This search concerned the strain along [100] under uniaxial stress needed for YScAl2N4 (Pmm2) to reach a minimum direct gap of 0.81 eV, within 0.01 eV. The minimum direct gap was calculated with PBE, using FLEUR MaX-R8.1. Before these calculations, the structures had been relaxed using PBEsol. Only the settings -4.5, -3, -1.5 and 0 % were available for the runs.

A first run was made at -3 % and gave 0.84 eV. Too high a value had been obtained, and with only one run the direction was unclear. At -4.5 %, the second run gave 0.77 eV. For -4.5 % and -3 %, two neighbouring settings, the results enclosed the target of 0.81 eV without either coming within the tolerance. I therefore recorded -3 % as the closest, with 0.84 eV. Along a straight line between the two results, the target was reached at about -3.6 %.